Question: which pressure gives CoCuAg2 (Pmm2) a mean nearest-neighbour distance of 2.6646 Å, to within 0.0030 Å? Runs with LAMMPS 22 Jul 2025 at the EAM level settle it. No setting other than 0, 3, 6, 9 and 12 GPa can be run.

The run at 6 GPa comes first and gives 2.6471 Å. The value so far is too low. Since pressure usually brings the atoms closer together, the next setting is 0 GPa, which gives 2.6792 Å.

From a straight line through the last two runs, the estimate is 2.7 GPa. The run at 3 GPa, nearest to it, gives 2.6627 Å. With 2.6627 Å at 3 GPa, the target of 2.6646 Å is met after three runs.